# Memo: band gap requirement and candidate selection among crystals that contain selenium

Target: a band gap of 1.20 eV, within 0.08 eV, among 8 crystals that contain selenium. Each candidate is calculated in turn with PBEsol+D3 in PySCF 2.15.1. Relaxation of the crystal structures had been carried out with r2SCAN beforehand. Listed below is the mean atomic mass of each candidate, known in advance.

| candidate | structure | mean atomic mass (u) |
|---|---|---|
| Mg3ZnSe4 | P-43m | 56.77 |
| HgSe | zinc blende | 139.78 |
| Cd3Se2S | P3m1 | 87.87 |
| Cs3AuSe | P6_3/mmc | 134.93 |
| Hg3Se2S | P3m1 | 131.96 |
| Zn3Se2S | P3m1 | 64.36 |
| Al2Se3 | Cc | 58.18 |
| BaSe | rock salt | 108.15 |

Among crystals that contain selenium, a higher mean atomic mass has mostly gone with a smaller band gap in earlier results, and the search uses this as a guide.

First up is HgSe, at 0.00 eV.

Since the result falls short, Cd3Se2S is chosen for its lower mean atomic mass of 87.87 u. Result: 0.45 eV.

The value is below target. A lower mean atomic mass should help, so Mg3ZnSe4 (mean atomic mass 56.77 u) was run next and gives 1.92 eV.

Drawing a straight line through the last two points places the target near a mean atomic mass of 72.00 u. Zn3Se2S (64.36 u) is nearest among those left and gives 1.18 eV.

Target of 1.20 eV met. This crystal is the one the search was after.